This section describes a search for the pressure that brings the mean nearest-neighbour distance of MoSi2 (I4/mmm) to 2.5595 Å, within 0.0010 Å. All runs use PBEsol in the unnamed code. Calculations are available only at the following settings: 0, 3, 6, 9 and 12 GPa.

The first run, at 0 GPa, gives 2.5863 Å. The present value is too high. As pressure usually brings the atoms closer together, the appropriate next setting is 6 GPa. The calculation at this setting gives 2.5705 Å. From the last two points, a linear estimate puts the target at roughly 10.2 GPa. Using 9 GPa, the nearest available setting, the calculation gives 2.5631 Å. Moving in the same direction as before, the next run is made at 12 GPa. It gives 2.5561 Å. The target of 2.5595 Å lies between the results for 9 GPa and 12 GPa, which are neighbouring settings, but neither result is within the tolerance. The closer of the two is 12 GPa, with 2.5561 Å. Linear interpolation between the two results places the target at about 10.5 GPa.